The task: find, among 12 crystals of space group P3m1, a crystal whose minimum direct gap comes within 0.050 eV of 1.811 eV. Quantum ESPRESSO 7.5 computes one candidate after the other with PBE+D3. The atomic positions and cell shapes are relaxed beforehand with PBEsol.

The search can draw on the mean atomic mass, known for all candidates and listed below.

\begin{tabular}{lr}
\hline
candidate & mean atomic mass (u) \\
\hline
MgZnO2 & 30.42 \\
InAlSb2 & 96.33 \\
Mg3Zn5SeS7 & 43.95 \\
Cd2TeSe & 107.85 \\
ZnCd5S6 & 68.32 \\
Al3Sb2As & 66.56 \\
AlB2Sb2As & 61.17 \\
ZnCdTe2 & 108.25 \\
Mg2TeS & 52.07 \\
MgPb3Te2Se2 & 132.38 \\
GaBP2 & 35.62 \\
CdZnS2 & 60.48 \\
\hline
\end{tabular}

The search draws on a trend in earlier results for crystals of space group P3m1. Those with a higher mean atomic mass mostly show a smaller minimum direct gap.

AlB2Sb2As goes first, with a minimum direct gap of 1.261 eV.

Too low. We turn to MgZnO2, whose mean atomic mass is lower at 30.42 u, and obtain 1.827 eV.

With that, the search finds its crystal and ends.